**Finding the pressure that gives AlN (wurtzite) a chosen band gap**

The question here is at which pressure the band gap of AlN (wurtzite) comes within 0.020 eV of 4.292 eV. I answered it with LDA calculations in VASP 6.6.1. For the structures I relied on a prior relaxation with PBE. I can only run the calculation at the following settings: 0, 3, 6, 9 and 12 GPa.

I started at 0 GPa, which gives 4.046 eV. The first run was at an extreme setting and gave a value that was too low. Only settings on one side of it remain, so I continued with 6 GPa, which gives 4.292 eV. This is within the tolerance, so I ended the search here.